### Identifying a crystal with a prescribed band gap among crystals that contain sodium

The aim is to identify which of 8 crystals that contain sodium has a band gap of 3.7 eV, to within 0.1 eV. The band gap is calculated with RPBE+U in VASP 6.6.1, one candidate at a time. The calculations were performed on crystal structures that had first been relaxed with PBE. The following table lists the known mean atomic mass of each candidate.

\begin{tabular}{lr}
\hline
candidate & mean atomic mass (u) \\
\hline
KNaH2S2 (Pccm) & 21.4 \\
NaCuH2S2 (Pccm) & 25.4 \\
NaAgH2S2 (Pccm) & 32.8 \\
Na2TiNiO4 (P2/m) & 27.1 \\
NaLiH2S2 (Pccm) & 16.0 \\
Na3PO4 (I-42m) & 20.5 \\
Na3BiO4 (I-42m) & 42.7 \\
Na3VO4 (I-42m) & 23.0 \\
\hline
\end{tabular}

For crystals that contain sodium, previous results suggest that the mean atomic mass and the band gap tend to move in opposite directions: those with a higher mean atomic mass mostly have a smaller band gap. This serves as a guide in the present search.

1. The search begins with KNaH2S2, for which the calculation gives 3.2 eV.
2. This value is too low, so a crystal with a lower mean atomic mass is considered next: NaLiH2S2, whose mean atomic mass is 16.0 u. It gives 3.7 eV.

With this result, the crystal sought has been found, the target of 3.7 eV having been met after two runs.